The aim was to find the pressure at which the mean nearest-neighbour distance of CoSe (NiAs type) reached 2.4078 Å, within 0.0010 Å. This was determined by calculations with PBEsol in VASP 6.6.1. The runs were restricted to the following settings: 0, 1.5, 3 and 6 GPa.

The first run, at 0 GPa, gave 2.4147 Å. The value so far was too high. Since pressure usually brings the atoms closer together, the next run used 1.5 GPa, which gave 2.4073 Å. This lay within the tolerance, and no further settings were tried.